At which thickness of a film with (11-20) faces does the ionisation energy of Ga3InSb2As2 (P3m1) reach 4.85 eV, within 0.03 eV? To answer this I ran calculations with PBE in the unnamed plane-wave code. As it stands, we can compute results at 4.3, 6.4, 8.6 and 10.7 Å and at no other settings.

The calculation at 10.7 Å, the first of the series, gave 4.69 eV.

8.6 Å was tried next, because the first run, made at the end of the range of settings, gave a value that was too low and left candidates on one side only. It gave 4.87 eV. With this result the target is met within the tolerance, after two runs.